**Finding the strain along a shortest lattice vector under uniaxial stress that gives Sb2Se3 (single layer) a set mean nearest-neighbour distance**

The task was to find the strain along a shortest lattice vector under uniaxial stress that brought the mean nearest-neighbour distance of Sb2Se3 (single layer) to 2.6301 Å, within 0.0005 Å. Calculations were done with PET-MAD-S 1.6+D3(BJ) in UPET. Runs were possible only at 0, +1, +2 and +4 %.

Starting at 0 %, we obtained 2.6253 Å.

+2 % came next and gave 2.6300 Å. It was chosen because the value had been too low and stretching a crystal usually moves its atoms apart.

This was within the tolerance, and the search ended after two runs.